## Looking through crystals of space group P3m1 for a wanted maximum zone-centre phonon frequency without LO shift

Search over 9 crystals of space group P3m1 for a maximum zone-centre phonon frequency without LO shift of 246 cm⁻¹, to within 20 cm⁻¹. Calculations: PBEsol in Quantum ESPRESSO, one crystal at a time.

Earlier calculations already give the bulk modulus of every candidate. Listed below.

```
candidate  bulk modulus (GPa)
GaBSbP                   91.9
YInN2                   112.9
AlBSbP                   91.0
Ca2AsCl                  36.2
InBSbP                   77.4
AlIn2AsP2                68.8
Cd6SeS5                  59.4
Si3Ge                    87.6
Hg4Se3S                  52.9
```

Within crystals of space group P3m1, earlier results suggest that a higher bulk modulus mostly means a higher maximum zone-centre phonon frequency without LO shift. Candidates picked with that in mind.

For Si3Ge, taken first, the calculated maximum zone-centre phonon frequency without LO shift is 491 cm⁻¹. Going to a lower bulk modulus because the value is too high: Hg4Se3S, bulk modulus 52.9 GPa, result 245 cm⁻¹. Match found: this is the crystal that was looked for. Search closed.